The aim here is to find the thickness of a film with (11-20) faces at which GeC (R-3m) has a mean nearest-neighbour distance of 1.7407 Å, within 0.0020 Å, using CHGNet 0.3.0 calculations in the chgnet package. No intermediate settings are available, as runs are limited to 4.9, 6.5, 8.1 and 9.8 Å.

We start at 9.8 Å, which gives 1.7490 Å. The first run used a setting at the end of the available range, and its result was too high. Only settings on one side therefore remain, and the next to try is 6.5 Å, which gives 1.7260 Å. The runs at 6.5 Å and 9.8 Å fall on either side of the target. A run at 8.1 Å, which lies between them, yields 1.7416 Å. This lies within the tolerance, so the search ends.

A complete list of the runs, in chronological order, is given below.

```json
[
  {"thickness (Å)": 9.8, "mean nearest-neighbour distance (Å)": 1.7490},
  {"thickness (Å)": 6.5, "mean nearest-neighbour distance (Å)": 1.7260},
  {"thickness (Å)": 8.1, "mean nearest-neighbour distance (Å)": 1.7416}
]
```